The aim of this part of the work was to locate the biaxial strain in the (11-20) plane for which the maximum zone-centre phonon frequency without LO shift of SiGe4Sn (P3m1) equals 354.1 cm⁻¹ within a tolerance of 0.9 cm⁻¹. The calculations were carried out with GFN1-xTB in tblite. Since runs are possible only at -2.25, -1.5, -0.75 and 0 %, the answer is restricted to these values.

The search started from −2.25 %, which gives a value of 364.2 cm⁻¹.

With the first run at the edge of the range giving too high a value, the search could continue in one direction only, and the run at −0.75 % then gave 354.2 cm⁻¹.

This is close enough to the target of 354.1 cm⁻¹ to fall within the tolerance, which ended the search.